Here is how I looked for the thickness of a film with (11-20) faces that brings the ionisation energy of Al2AsP (R3m) to 5.504 eV, within 0.009 eV. All runs used PBEsol in VASP 6.6.1. Only 3.9, 7.9, 11.8 and 15.8 Å are available as settings for these runs.

I started at 3.9 Å, which gave 5.843 eV. After the first result came back too high at an end of the range, the search could only go one way. 7.9 Å was next in line and returned 5.569 eV. Since the last step moved toward the target without reaching it, I continued to 11.8 Å and got 5.505 eV. That was close enough, so the search ended after three runs.